We want the biaxial strain in the (100) plane at which W2SeS3 (Cm) has a strain normal to the plane of -0.519 %, to within 0.100 %, and we find it with PET-OMAD-S+D3(BJ) calculations in UPET 0.3.1. Only -2, -1, +1 and +2 % are available as settings for the runs.

To begin with, a run at -1 % gives 0.451 %.

With the current value too high, we can use a simple physical fact. A crystal that is stretched in a plane usually gets thinner across it. Following this, the search moves to +1 % and obtains -0.462 %. This meets the target of -0.519 % within the tolerance, so no further runs are needed. In all, the search took two runs.